Crystals that contain titanium: looking for a suitable effective electron mass

Among 11 crystals that contain titanium, the aim was to find one whose effective electron mass is 0.463 mₑ, give or take 0.030 mₑ. Each candidate was calculated in turn with r2SCAN, using GPAW 26.7.0.

The table below gives the band gap for each candidate, taken from earlier calculations.

```
candidate   structure  band gap (eV)
HfTi2SiO8          Pm            2.2
BaSrTi2O6      P4/mmm            2.2
TiSiC2          P-4m2            0.8
TiSn3Se2S6         C2            0.5
Ba2SrTi3O9       Cmmm            2.2
Ba3ZrTi2O9       Pmm2            2.6
SrTi2SnO6       Fm-3m            1.7
HfTiPb2O6       Fm-3m            2.8
SrSc2TiO6         R32            2.6
Sr2ZrTiO6       Fm-3m            2.9
Ba2SrTi3O9       Amm2            2.4
```

For crystals that contain titanium, previous results suggest that where the band gap is larger, the effective electron mass is mostly larger too. I let that guide the search. The first candidate was Ba3ZrTi2O9, with an effective electron mass of 0.807 mₑ. Being above the target, this pointed towards a smaller band gap, so I took SrTi2SnO6 next, with a band gap of 1.7 eV, and got 0.649 mₑ. A linear estimate based on the last two runs points to a band gap of about 0.6 eV, so I took TiSn3Se2S6, whose band gap of 0.5 eV is the nearest remaining. It gave 0.480 mₑ. So this is the crystal in question, and the search ended after three runs.